A target formation energy among crystals of space group P3m1 that contain ruthenium

One of 16 crystals of space group P3m1 that contain ruthenium is to be found whose formation energy is -0.534 eV/atom, to within 0.040 eV/atom. PBEsol calculations in Quantum ESPRESSO treat one candidate at a time. Already known for every candidate is its mean atomic mass:

```
candidate     mean atomic mass (u)
AlCuIrRu                     95.95
Co2NiRu                      69.41
Pt5Rh2Ru7                   134.91
NiPtRu2                     113.98
RuW3N4                       88.58
Ti3Al2RuN2                   40.83
Al6CoRu3                     52.40
Al3NiCuRu                    50.71
Pd5Ru2Si2Ge2                 85.06
Al6CoNiRu                    42.29
CoCuRu                       74.52
CoIrRu                      117.41
ZrTiRuN3                     47.03
CuPtIrRu                    137.98
CoNiRu2                      79.94
RuRe                        143.64
```

For crystals of space group P3m1 that contain ruthenium, a higher mean atomic mass has mostly gone with a higher formation energy in earlier results, and the choice follows this.

The search starts with RuW3N4, which gives -0.095 eV/atom. The value exceeds the target, so the choice moves to a lower mean atomic mass. ZrTiRuN3 (47.03 u) gives -1.147 eV/atom. Drawing a straight line through the last two results gives a mean atomic mass of about 71.24 u. The closest remaining crystal is Co2NiRu, at 69.41 u, with 0.124 eV/atom. A linear estimate puts the target at a mean atomic mass of about 57.82 u. Al6CoRu3, at 52.40 u, is the nearest remaining candidate and gives -0.407 eV/atom. The last two results give a linear estimate of about 48.33 u for the mean atomic mass. Among the rest, Al3NiCuRu (50.71 u) is nearest. It gives -0.508 eV/atom. That is the crystal we were looking for, found after five runs.